**Selection from crystals of space group P6_3/m by elastic constant C11**

The elastic constant C11 is to be calculated, candidate by candidate, for 10 crystals of space group P6_3/m until one matches 111.48 GPa within 7.00 GPa. All runs use PBEsol in the unnamed plane-wave code. Earlier calculations give the formation energy of each candidate:

| candidate | formation energy (eV/atom) |
|---|---|
| Sn3N4 | 0.224 |
| Ti4Al3 | −0.339 |
| Nb3S4 | −1.262 |
| Ge3N4 | −0.156 |
| Sn3As4 | 0.184 |
| Ge3Sb4 | 0.274 |
| Sn3P4 | 0.261 |
| BaMo3Te3 | −0.619 |
| Si3Sb4 | 0.395 |
| Si3As3N | −0.044 |

The choice of the next candidate follows a trend seen in earlier results for crystals of space group P6_3/m: a higher formation energy mostly accompanies a lower elastic constant C11.

Starting with Si3Sb4, we obtain an elastic constant C11 of 48.39 GPa. To raise the result, the search moves to a lower formation energy with Ge3N4 (−0.156 eV/atom), which gives 295.20 GPa. The last two results, joined by a straight line, point to a formation energy of roughly 0.254 eV/atom. Sn3P4, with 0.261 eV/atom, is nearest among those left and returns 55.26 GPa. From a straight line through the latest two points, the target corresponds to a formation energy of about 0.163 eV/atom. We calculate Sn3As4 (0.184 eV/atom), the closest match, and obtain 41.81 GPa. Sn3As4 departs from the rule of thumb, as its result lies further from the target. Factors beyond formation energy play a role. Since the value lies below the target, we choose Si3As3N, a crystal with a lower formation energy (−0.044 eV/atom). It returns 110.24 GPa. With the target of 111.48 GPa met, this crystal is the one sought, found after five runs.